Target: band gap of YScO3 (P6_3/mmc) equal to 3.135 eV (tolerance 0.004 eV). Varied: biaxial strain in the (10-10) plane. Method: PBE, SIESTA. Calculations are available only at -1.2, 0, +1.2 and +2.4 %.

Starting value: 3.199 eV at 0 %. Too high. To find the direction, the next run is made at +1.2 %, giving 3.169 eV. A linear estimate based on the last two runs gives +2.6 %. The closest available setting is +2.4 %. It yields 3.136 eV. This value meets the target within the tolerance, and the search is finished after three runs.